At which biaxial strain in the (10-10) plane does the minimum direct gap of ScAlN2 (R-3m) reach 1.890 eV, within 0.010 eV? r2SCAN calculations in the unnamed plane-wave code are used to find out. All structures were taken from an earlier relaxation with PBE. Runs are restricted to 0, +1.2, +2.4 and +3.6 %, with no intermediate settings possible.

The search begins at 0 %, with a result of 1.972 eV. Too high a value from the first run, made at the outermost setting, leaves one side to search. Running +1.2 % next yields 1.895 eV. With the result this close to 1.890 eV, within the tolerance, no further runs are needed. The search took two runs.